At which share of Zn replaced by Cd does the longitudinal speed of sound of MgZnSeS (P3m1) come to 4.353 km/s, within 0.040 km/s? The question was answered with PBEsol calculations carried out in the unnamed plane-wave code. Runs are available at 0, 33.3, 66.7 and 100 % and at no other settings, which means the setting in question can only be one of these.

Starting at 100 %, the calculation gives 4.277 km/s. With the first run placed at an extreme setting and its result too low, the remaining choices all lay on one side of it. The search therefore continued with 33.3 %, and the result there was 4.675 km/s. Since the results at 33.3 % and 100 % bracket the target, 66.7 %, which lies between them, is tried next. It gives 4.473 km/s. Here the search stops short of success: the target 4.353 km/s lies between the results for 66.7 % and 100 %, with no setting in between, and neither result is within the tolerance. The closer one is 100 %, at 4.277 km/s, and linear interpolation suggests about 87 %.

The table below lists every run described above, in the order in which it was carried out.

<table>
<tr><th>share replaced (%)</th><th>longitudinal speed of sound (km/s)</th></tr>
<tr><td>100</td><td>4.277</td></tr>
<tr><td>33.3</td><td>4.675</td></tr>
<tr><td>66.7</td><td>4.473</td></tr>
</table>